The question is which of 13 crystals of space group Pnma has a density of 3.96 g/cm³, within 0.10 g/cm³. I calculated the density for one candidate at a time, with rev-vdW-DF2 in Quantum ESPRESSO 7.5.

Below is the mean atomic mass of each candidate, known before the search.

| candidate | mean atomic mass (u) |
|---|---|
| GeF2 | 36.88 |
| SnCl2 | 63.20 |
| SbSI | 93.57 |
| GeSe | 75.80 |
| BiSCl | 92.16 |
| SnS | 75.38 |
| BeGeF4 | 26.27 |
| BiSI | 122.65 |
| PbF2 | 81.73 |
| SnSe | 98.84 |
| PbICl | 123.18 |
| GeTe | 100.11 |
| SnICl | 93.69 |

Earlier results for crystals of space group Pnma show that those with a higher mean atomic mass mostly have a higher density. I used that to choose among the candidates.

1. I started with BeGeF4, which gives 3.23 g/cm³.
2. The result is below the target. I moved to a crystal with a higher mean atomic mass, GeF2 with 36.88 u. It comes out at 3.82 g/cm³.
3. That is too low. So the next candidate has a higher mean atomic mass: SnCl2, at 63.20 u. It gives 4.02 g/cm³.

That matches the target of 3.96 g/cm³. The search ends with this crystal, after three runs.